Calculations with PBEsol in Quantum ESPRESSO were used to find the strain along [11-20] under uniaxial stress that brings the minimum direct gap of Al2GaInO6 (R3) to 3.097 eV within 0.002 eV. Calculations are available only at -1.6, -0.8, 0, +0.8 and +1.6 %.

The search starts at 0 %, with a result of 3.088 eV. The result lies below the target. A second run at +0.8 %, needed to establish the direction, gives 3.050 eV.

Since the last step increased the deviation from the target, −1.6 %, on the other side, was tried next. It yields 3.102 eV. The runs at −1.6 % and 0 % lie on either side of the target. The intermediate setting −0.8 % gives 3.098 eV. With 3.098 eV at −0.8 %, the target of 3.097 eV is reached. The search took four runs.